The target is a density of 6.769 g/cm³ for Y2AgGe2 (P4/mbm), with a tolerance of 0.010 g/cm³, and the setting to be varied is the biaxial strain in the (100) plane. The calculations are done with PBEsol in CP2K. For this question, the available settings are -1, 0, +1 and +2 %. Runs at any setting in between cannot be made.

At 0 %, the first run gives a value of 6.697 g/cm³. Stretching a crystal usually lowers its density, as is known from physics. With the current value too low, this fixes the side on which the next setting lies, and -1 % was therefore run. Its result was 6.769 g/cm³. The value now agrees with the target of 6.769 g/cm³ within the tolerance, and the search is complete after two runs.